## A screen of films with (110) faces for a target ionisation energy

Among 13 films with (110) faces, one with an ionisation energy of 6.76 eV is sought. The tolerance is 0.20 eV. Calculations run one by one with GPAW and PBE0@PBE. The structures used here come from an earlier relaxation with PBEsol.

Earlier calculations give the band gap of each candidate. The table lists these values.

| candidate | crystal structure | film | band gap (eV) |
|---|---|---|---|
| RbBr(110) | rock salt | 19.4 Å | 5.71 |
| ZnS(110) | zinc blende | 15.1 Å | 4.28 |
| In2Ge2O7(110) | C2/m | 15.7 Å | 4.12 |
| BaPbTe2(110) | – | 10 Å, Pb at the surface | 1.95 |
| BaZnF4(110) | Cmc2_1 | 4.0 Å | 8.09 |
| ZnSe2(110) | Pa-3 | 6.6 Å | 2.40 |
| Pb3SeS2(110) | I4/mmm | 9.0 Å | 1.98 |
| Al2Ga5N7(110) | – | 11 Å, Al at the surface | 3.65 |
| In2PN(110) | – | 8 Å, N at the surface | 0.84 |
| GaP(110) | zinc blende | 13.5 Å | 2.24 |
| ZnCdTe2(110) | I-42d | 8.9 Å | 3.08 |
| AlGaInSb2P(110) | C222_1 | 17.2 Å | 1.92 |
| GaAlN2(110) | P4/mmm | 18.6 Å | 2.70 |

This search draws on earlier results for films with (110) faces. In those, the ionisation energy was mostly higher when the band gap was larger. The next candidate is chosen accordingly. First, In2Ge2O7(110) is calculated. It gives 9.17 eV. This is above the target. The next candidate should have a smaller band gap. The choice is In2PN(110) (0.84 eV), which gives 5.66 eV. If the last two results are joined by a straight line, the target corresponds to a band gap of roughly 1.87 eV. Among those not yet calculated, AlGaInSb2P(110) (1.92 eV) is nearest, and the result is 5.04 eV. The result for AlGaInSb2P(110) moved away from the target. This runs against the rule of thumb. So the band gap is not all that counts. The search goes on. A result that is too low calls for a larger band gap. The candidate Al2Ga5N7(110) has 3.65 eV. It yields 6.77 eV. The target of 6.76 eV is met by Al2Ga5N7(110), with 6.77 eV. The search used four runs.